### Adjusting the strain along [001] under uniaxial stress to obtain the required basal-plane product of resistivity and mean free path in AlCo (CsCl type)

The question addressed here is which strain along [001] under uniaxial stress gives AlCo (CsCl type) a basal-plane product of resistivity and mean free path of 18.4 ×10⁻¹⁶ Ω m², to within 0.2 ×10⁻¹⁶ Ω m². Runs are carried out with r2SCAN in the unnamed plane-wave code. The available runs are restricted to -2, -1, +1 and +2 %.

The search begins at +1 %, where the value is 20.5 ×10⁻¹⁶ Ω m². Too high so far. A second run, needed to establish the direction, is made at +2 % and returns 21.6 ×10⁻¹⁶ Ω m². Fitting a straight line to the last two results puts the target at roughly -0.9 %. The closest setting that can be used is -1 %, and it gives 18.9 ×10⁻¹⁶ Ω m². The last two points, joined by a straight line, meet the target at around -1.6 %. Taking the nearest available setting, -2 %, the result is 18.3 ×10⁻¹⁶ Ω m². This run, at -2 %, gives 18.3 ×10⁻¹⁶ Ω m², which is close enough to 18.4 ×10⁻¹⁶ Ω m². The search took four runs.